Calculations with HSE06 in the unnamed code are used to find, among 12 crystals of space group Immm, a crystal whose bulk modulus equals 277.7 GPa to within 6.0 GPa. Only one candidate is calculated at a time. The formation energy of each candidate, known from earlier calculations, is listed in the following table.

| candidate | formation energy (eV/atom) |
|---|---|
| VPt2 | -0.64 |
| Nb2NiSi2 | -0.83 |
| Y2TaP3O | -1.51 |
| Nb2PtSi2 | -0.86 |
| Nb2CoSi2 | -0.67 |
| La2TaN3O | -1.86 |
| Nb2CuSi2 | -0.58 |
| VMo3 | -0.12 |
| VNi2 | -0.14 |
| Ti2VC3 | -0.88 |
| Sr2MnO3 | -2.42 |
| HfVSn2O8 | -2.35 |

The choice of the next candidate was guided by earlier results for crystals of space group Immm, according to which the bulk modulus mostly rises with the formation energy. For VNi2, the first candidate, the bulk modulus is calculated to be 235.9 GPa. Since the value is too low, the search moves to a higher formation energy. For VMo3, with -0.12 eV/atom, 271.7 GPa is obtained. This is within the tolerance of the target, 277.7 GPa, and this crystal is therefore identified as the one sought. The search ended after two runs.